Problem: which of 14 crystals of space group C2/m that contain selenium has a shear modulus of 40.6 GPa, within 1.0 GPa? We calculate the shear modulus one candidate at a time, with PBEsol in the unnamed code.

Earlier calculations give the volume per atom of each candidate. The table below lists these values.

| candidate | volume per atom (Å³) |
|---|---|
| Mg6TeSe5 | 21.16 |
| Ga2HgSe2 | 26.32 |
| GeSn2Se4 | 25.33 |
| La2SeNF | 21.44 |
| Ti2FeSe2S2 | 15.59 |
| Pb5SeS4 | 26.23 |
| Mg5SeS4 | 17.96 |
| Y2Si2Se7 | 27.33 |
| HgSn5Se6 | 25.70 |
| LiAsSe2 | 20.54 |
| Bi8TeSe3O8 | 18.65 |
| Zn6Se5S | 17.88 |
| Ba5SeS4 | 32.38 |
| Mg6Se5S | 19.75 |

Earlier results give us a guide for crystals of space group C2/m that contain selenium. In them, the volume per atom and the shear modulus mostly move in opposite directions. So a larger volume per atom points to a lower shear modulus. First we take GeSn2Se4. Its shear modulus is 16.2 GPa. The result falls short of the target. The next candidate should have a smaller volume per atom. We take Bi8TeSe3O8, whose volume per atom is 18.65 Å³, and obtain 36.4 GPa. From the last two points, a straight line predicts a volume per atom of roughly 17.26 Å³. The nearest remaining crystal is Zn6Se5S, with 17.88 Å³. It yields 39.8 GPa. This lies within the tolerance. The search therefore stops at this crystal.